## Finding the share of In replaced by Al that gives InAs (zinc blende) a target volume per atom

For InAs (zinc blende), the share of In replaced by Al is varied until the volume per atom reaches 28.06 Å³ within 0.30 Å³. Each run is a SevenNet-l3i5 calculation in SevenNet. At present, the runs are limited to 0, 25, 50, 75 and 100 %.

The first run, at 100 %, gives 23.58 Å³. With the first run at an extreme setting and a result below the target, there is no room to go further out. The search continues with 75 % and obtains 25.07 Å³.

The last two runs, joined by a straight line, point to about 25 %. The nearest setting available is 25 %, and it gives 28.04 Å³. Since this lies within the tolerance of the target, no further runs are needed.

In the order in which they were made, the runs described above are as follows.

```
share replaced (%)  volume per atom (Å³)
100                                23.58
75                                 25.07
25                                 28.04
```